**Screening crystals of space group P31m by effective electron mass**

This part of the data set looks for a crystal among 12 crystals of space group P31m whose effective electron mass is 0.178 mₑ, to within 0.010 mₑ. Candidates are calculated one after the other with PBEsol in the unnamed plane-wave code. Earlier calculations supply the band gap of the candidates, and the table below gathers these values.

\begin{tabular}{lr}
\hline
candidate & band gap (eV) \\
\hline
Al3Ga2InP6 & 1.453 \\
AlGa2In3P6 & 0.961 \\
AlIn2B3N6 & 1.973 \\
ScAl2Ga3As6 & 0.800 \\
Al3GaIn2P6 & 1.434 \\
AlGa2In3N6 & 0.563 \\
Mg3Zn2CdSe6 & 1.494 \\
Rb3As5O9 & 3.011 \\
Li2Al3AgTe6 & 0.360 \\
Sc3Al3In5BN12 & 0.997 \\
Cd6SeS5 & 0.980 \\
Sc2AlGa3As6 & 0.839 \\
\hline
\end{tabular}

Since earlier results for crystals of space group P31m show that those with a larger band gap mostly also have a larger effective electron mass, the band gap served as a guide in choosing the next candidate. The first candidate is Al3GaIn2P6, which gives 0.325 mₑ. That result is too high, so the next candidate is a crystal with a smaller band gap: Sc2AlGa3As6, whose band gap is 0.839 eV. It gives 0.084 mₑ. A straight line through the last two results puts the target at a band gap of about 1.071 eV. Of the candidates left, Sc3Al3In5BN12 comes closest, with 0.997 eV, and gives 0.184 mₑ. This crystal is therefore the one the search was looking for, found after three runs.